## In search of the right pressure: the lattice parameter a of Cu2O (Pn-3m)

At which pressure does the lattice parameter a of Cu2O (Pn-3m) reach 4.21 Å, within 0.01 Å? Calculations with PET-OMat-S+D3(BJ) in UPET are used to answer this question. Within this study, a crystal can be computed at 0, 2.5, 5 and 7.5 GPa only.

An initial run is made at 0 GPa, and it gives 4.23 Å. It is well established that pressure usually shortens the lattice parameters. As the current result was too high, the setting 2.5 GPa was the sensible next choice, and it returned 4.21 Å. The value is acceptably close to 4.21 Å, and no further runs are required.